For Zr (hcp), the aim was to find the pressure at which the c-axis product of resistivity and mean free path came to 8.71 ×10⁻¹⁶ Ω m², to within 0.07 ×10⁻¹⁶ Ω m². This was done by calculations with PBEsol, using VASP. Only the settings 0, 2, 4 and 8 GPa were open to calculation.

The value obtained in the first run, at 8 GPa, was 7.92 ×10⁻¹⁶ Ω m². A value that was too low came from the first run, which had used the outermost setting. This left settings on a single side, and the run with 4 GPa that came next gave 8.73 ×10⁻¹⁶ Ω m². The run at 4 GPa, with 8.73 ×10⁻¹⁶ Ω m², met the target. In all, two runs had been made.